Crystals of two elements: locating a target density of states near the Fermi level

The target is a density of states near the Fermi level of 0.48 states/eV per atom, within 0.02 states/eV per atom, among 9 crystals of two elements. Each candidate is calculated in turn with PBEsol, using ABINIT 10.8.3.

The table lists the mean nearest-neighbour distance for each candidate, known from earlier calculations.

```
candidate         mean nearest-neighbour distance (Å)
PtPb (NiAs type)                                 2.79
TiFe (CsCl type)                                 2.53
LuY (CsCl type)                                  3.37
TiN (P6_3/mmc)                                   2.01
ZnIn2 (fluorite)                                 2.82
ScHf5 (P-62m)                                    3.09
NbAg (CsCl type)                                 2.83
LiAu (I4_1/amd)                                  2.75
YB2 (P6/mmm)                                     2.16
```

Earlier results for crystals of two elements show that those with a larger mean nearest-neighbour distance mostly have a higher density of states near the Fermi level. This guides the choice among the candidates.

LiAu comes first. Its density of states near the Fermi level is 0.31 states/eV per atom. The value is below the target. A candidate with a larger mean nearest-neighbour distance, NbAg at 2.83 Å, gives 0.84 states/eV per atom. Too high a value calls for a smaller mean nearest-neighbour distance. The candidate PtPb, with 2.79 Å, is calculated next and gives 0.49 states/eV per atom. This crystal matches the target of 0.48 states/eV per atom and is the one that was looked for. The search ends after three runs.